Of 13 crystals of three elements, which reaches a band gap of 2.561 eV, within 0.200 eV? Calculations with PBE+D3 in Quantum ESPRESSO answer this, one candidate at a time. All calculations used structures relaxed earlier with LDA. The candidates and their known mean atomic mass are as follows.

```
candidate,mean atomic mass (u)
AlB5N6 (Cm),13.76
SiGe5N8 (Pm),35.95
InCuO (Cmme),64.79
BaSnS2 (P2_1/c),80.04
In3AsP2 (P3m1),80.22
SrSnS2 (P2_1/c),67.61
Zn2AsBr (R3m),71.40
InAuO (Cmme),109.26
MgGeO3 (R-3),28.99
Al2InSb3 (P3m1),89.01
Mg3Zn5O8 (Pm),32.99
MgSiO3 (R-3),20.08
Al2InAs3 (P3m1),65.59
```

For crystals of three elements, earlier results link a higher mean atomic mass to a smaller band gap in most cases. The choice follows this rule.

1. The search starts with SrSnS2, which gives 1.105 eV.
2. The result lies below the target, so SiGe5N8 is tried next, as its mean atomic mass is lower (35.95 u). It gives 2.659 eV.

This is within the tolerance, and the search stops at this crystal after two runs.